Using PBEsol in Quantum ESPRESSO, we searched for the pressure at which the Fermi velocity of TiRu (CsCl type) came to 7.42 ×10⁵ m/s, within 0.01 ×10⁵ m/s. Runs were possible only at the settings 0, 1.5, 3, 4.5 and 6 GPa, so the calculations were limited to these values.

The first run, at 0 GPa, gave 7.37 ×10⁵ m/s.

Since the first run had been at the end of the available settings and its value was too low, the remaining candidates all lay on one side. Running 1.5 GPa next gave 7.42 ×10⁵ m/s.

This result was close enough to the target of 7.42 ×10⁵ m/s, and the search was stopped after two runs.